We run CP2K with PBEsol on YScGaN3 (P3m1) and change the biaxial strain in the (0001) plane until the minimum direct gap lands on 1.605 eV, within 0.020 eV. Here the calculations cover -3.6, -2.4, -1.2 and 0 % and no other settings.

The first run, at -2.4 %, gives 1.573 eV. We're below the target, but with a single run we can't tell which direction helps. So we run at -1.2 % and get 1.654 eV. Between -2.4 % and -1.2 % there is no other setting, and the target of 1.605 eV lies between their results. Neither is within the tolerance, so we report the closer one, -2.4 %, with 1.573 eV. Linear interpolation puts the target at about -1.9 %.